Screening crystals that contain yttrium by basal-plane thermal expansion coefficient at 300 K

The question is which of 12 crystals that contain yttrium has a basal-plane thermal expansion coefficient at 300 K of 10.83 ×10⁻⁶/K, within 0.30 ×10⁻⁶/K. The basal-plane thermal expansion coefficient at 300 K is calculated with PBEsol in VASP 6.6.1, one candidate at a time. Values of the Debye temperature from earlier calculations are available for all candidates and are shown below.

```
candidate  structure  elastic Debye temperature (K)
YB2           P6/mmm                          800.4
RbYO2           R-3m                          410.0
NaYSe2          R-3m                          275.0
YTlS2           R-3m                          252.1
NaYS2           R-3m                          364.6
KYS2            R-3m                          346.5
LiYSe2          R-3m                          286.8
NaYO2           R-3m                          495.0
YSc2N3         P-3m1                          771.4
RbYTe2          R-3m                          189.4
LiYS2           R-3m                          380.5
YScAlN3         P3m1                          731.4
```

Earlier results for crystals that contain yttrium point to a tendency for the basal-plane thermal expansion coefficient at 300 K to be smaller when the Debye temperature is higher, and the search makes use of this.

The calculation for LiYS2, the first candidate, yields a basal-plane thermal expansion coefficient at 300 K of 16.08 ×10⁻⁶/K.

The value is too high, which points to a higher Debye temperature. The next choice, YScAlN3 at 731.4 K, yields 8.98 ×10⁻⁶/K.

Since the result lies below the target, the next candidate should have a lower Debye temperature. The crystal NaYO2, with 495.0 K, gives 10.24 ×10⁻⁶/K.

As the result is too low, the search moves to a lower Debye temperature and takes RbYO2 (410.0 K), which comes out at 10.91 ×10⁻⁶/K.

This meets the target of 10.83 ×10⁻⁶/K within the tolerance, so this crystal is the match, after four runs.